We want to know the biaxial strain in the (0001) plane for which the Poisson's ratio of Al2GaN3 (P3m1) comes to 0.294 within 0.002. Calculations with PBEsol, carried out in Quantum ESPRESSO 7.5, will tell us. Keep in mind that runs are available only at -3, -2, -1 and 0 %, so the answer has to be one of these values.

The first calculation, at −2 %, yields 0.283. This is too low, and from a single run we cannot tell which way to go, so we make a second run at −1 %. It gives 0.271. The linear estimate based on the last two runs is about −2.9 %. Since −3 % is the nearest setting we have, we run there and find 0.294. The result is within the accepted tolerance, so we can stop.